For ZrSn3S8 (R-3m), the aim is to locate the biaxial strain in the (0001) plane at which the density equals 3.930 g/cm³ within 0.007 g/cm³. The runs below were done with PBE in the unnamed plane-wave code. For this question the available runs cover -0.75, 0, +0.75 and +1.5 % only.

A first calculation at 0 % returns 3.976 g/cm³.

The value so far is too high, and since stretching a crystal usually lowers its density, the next setting to try is +0.75 %, which gives 3.930 g/cm³. With this the result falls inside the tolerance, so no further runs are needed.